**Which of the crystals of space group Imm2 has the wanted mean nearest-neighbour distance**

We look for a crystal with a mean nearest-neighbour distance of 2.703 Å, allowing 0.030 Å. There are 13 candidates, all crystals of space group Imm2. The calculations use vdW-DF-cx in SIESTA, one candidate at a time. The candidates and their known mean atomic mass are listed here.

\begin{tabular}{lr}
\hline
candidate & mean atomic mass (u) \\
\hline
ZnHg4Te5 & 150.57 \\
AlGaInSb3 & 96.13 \\
Si5Sn & 43.19 \\
Al2Ga2InP5 & 46.31 \\
ZrHfWN3 & 82.60 \\
In5As4P & 90.48 \\
AgSi2P3 & 42.83 \\
Ge3C & 57.48 \\
CuSi2P3 & 35.44 \\
MgHg4Te5 & 146.47 \\
CrW2MoO12 & 44.23 \\
GeBi2Te2S2 & 115.70 \\
Ge3Sn & 84.15 \\
\hline
\end{tabular}

For crystals of space group Imm2, those with a higher mean atomic mass mostly have a larger mean nearest-neighbour distance. This guides the choice. CuSi2P3 is calculated first. Its mean nearest-neighbour distance is 2.253 Å. Below the target. The next candidate, AlGaInSb3, has a higher mean atomic mass of 96.13 u. It gives 2.716 Å. So this is the crystal we wanted. It meets 2.703 Å.